For Ta2SbAsO8 (P1), the biaxial strain in the (001) plane was sought at which the band gap equalled 2.30 eV to within 0.01 eV. The runs used PBEsol in VASP 6.6.1. The set of settings at which runs could be made was restricted to -1.5, -0.75, 0, +0.75 and +1.5 %.

The search began at 0 %, which gave 2.35 eV. Being too high, the first result alone did not indicate which way to move. A second run at −1.5 % gave 2.30 eV. With the result within the tolerance around the target of 2.30 eV, the search was complete after two runs.